The strain normal to the plane of BN (P6_3/mmc) as a function of biaxial strain in the (0001) plane

Calculations with rev-vdW-DF2 in VASP serve to establish the biaxial strain in the (0001) plane at which BN (P6_3/mmc) attains a strain normal to the plane of 0.25 %, within 0.05 %. The available runs are restricted to the settings -3, -1.5, +1.5 and +3 %.

At +3 %, the first run yields 0.47 %. Because the initial run was made at the extreme setting and its value was too high, the search could continue in one direction only. At +1.5 % the value is 0.25 %. The value is within the tolerance of the target, so the search stops here, after two runs in total.